For Al3BAs4 (Amm2), the biaxial strain in the (100) plane is to be found at which the mean nearest-neighbour distance equals 2.26 Å within 0.01 Å. Runs are made with PBEsol in VASP 6.6.1. Only the settings -1.5, 0, +1.5 and +3 % can be used for runs.

A first calculation is made at +3 %, with the result 2.31 Å. A value that is too high has been obtained up to this point. Given that stretching a crystal usually moves its atoms apart, the next run is made at 0 %. The result is 2.28 Å. The last two runs, joined by a straight line, put the target at roughly -2.0 %. The run is made at -1.5 %, the nearest available setting, and gives 2.26 Å. The result agrees with the target, 2.26 Å, to within the tolerance. The search is therefore stopped.